Here's the question: at which biaxial strain in the (001) plane does the longitudinal speed of sound of BaS (rock salt) reach 4.320 km/s, to within 0.020 km/s? We answer it with PBEsol calculations in Quantum ESPRESSO 7.5. The runs available to us cover -2, -1, 0, +1 and +2 %, and nothing in between.

At +2 %, the first calculation comes out at 4.135 km/s. Look at where we started: an end of the range, and the value was already too low. Only one direction is left, so we go to +1 %, which gives 4.223 km/s. A straight line through the last two runs hits the target at about −0.1 %. The nearest available setting is 0 %, and there we get 4.308 km/s. That is within the tolerance, so we stop.

To keep track, the table below lists every run in the order we made them.

| strain (%) | longitudinal speed of sound (km/s) |
|---|---|
| 2 | 4.135 |
| 1 | 4.223 |
| 0 | 4.308 |